**The isotopically pure lattice thermal conductivity at 300 K across crystals that contain antimony and the choice of a candidate**

Which of 11 crystals that contain antimony has an isotopically pure lattice thermal conductivity at 300 K of 28 W/(m K), to within 2 W/(m K)? To answer this, the isotopically pure lattice thermal conductivity at 300 K is calculated candidate by candidate with PBEsol, using GPAW 26.7.0.

Values of the Debye temperature from earlier calculations are available for all candidates and are listed below.

| candidate | structure | elastic Debye temperature (K) |
|---|---|---|
| Al4Sb2AsP | I-42m | 342.04 |
| AlGa3Sb4 | P-43m | 262.18 |
| AlSb | zinc blende | 282.06 |
| AlGa2Sb3 | I-4m2 | 263.97 |
| LiMgSb | P6_3mc | 250.51 |
| Al2SbP | P-4m2 | 364.68 |
| Li6BiSb | Pmmn | 302.19 |
| B2SbAs | P-4m2 | 552.87 |
| GaB2SbAs2 | I-4m2 | 449.62 |
| Al4SbAs3 | I-42m | 349.38 |
| KNa2Sb | Heusler | 232.45 |

For crystals that contain antimony, earlier results indicate that a higher Debye temperature mostly comes with a higher isotopically pure lattice thermal conductivity at 300 K, so the next candidate is picked accordingly.

For GaB2SbAs2, with which the search opens, the result is 58 W/(m K). To bring the value down toward the target, a crystal with a lower Debye temperature is chosen next: Al2SbP, at 364.68 K, which gives 34 W/(m K). From the last two results on a straight line, the target lies at about 343.44 K in Debye temperature. The run on Al4Sb2AsP (342.04 K) gives 29 W/(m K). The search thus ends with Al4Sb2AsP, whose value of 29 W/(m K) meets the target within the tolerance. It took three runs.